For Li2S (antifluorite), we look for the share of Li replaced by Na that brings the mean nearest-neighbour distance to 2.791 Å, to within 0.020 Å, using LDA calculations in SIESTA. Runs can be done only at 0, 25, 50, 87.5 and 100 %, and at no other settings.

First up is 87.5 %, giving 2.716 Å. The value is too low so far. One run is not enough to tell which direction helps, so we try 50 % next, which gives 2.635 Å. That moved away from the target. Turning to the other side, the run at 100 % gives 2.778 Å. That falls within tolerance, which finishes the search in three runs.